This report covers a search for the biaxial strain in the (0001) plane that gives WMoSe2S2 (P-6m2) a density of 7.884 g/cm³ within 0.009 g/cm³, based on PET-OMAD-S+D3(BJ) calculations in UPET 0.3.1. Calculations are restricted to the settings -1, -0.5, 0 and +0.5 %.

Run 1 at 0 %: 7.946 g/cm³. Status: the value is too high. It is known that stretching a crystal usually lowers its density. Setting +0.5 % lies on the side this indicates, and its result is 7.886 g/cm³. The search ends here, since the result is close enough to the target. Total: two runs.